The question here is what pressure brings the volume per atom of GeSb2Te3Se (Imm2) to 29.843 Å³, within 0.100 Å³. Runs with r2SCAN in GPAW are used to find it. Within this data set, results can only be looked up at 0, 1, 2 and 3 GPa.

The first setting tried is 0 GPa, and the result is 31.618 Å³. Because pressure lowers the volume per atom, a value that is too high tells us which side to search next. The next setting is 1 GPa, with a result of 30.628 Å³. The last two runs define a straight line that meets the target at about 1.8 GPa. The nearest setting available is 2 GPa, where the calculation gives 29.818 Å³. This is within the tolerance, and the search ends after three runs.

The runs described above are summarised in the table below, in the order in which they were performed.

```
pressure (GPa),volume per atom (Å³)
0,31.618
1,30.628
2,29.818
```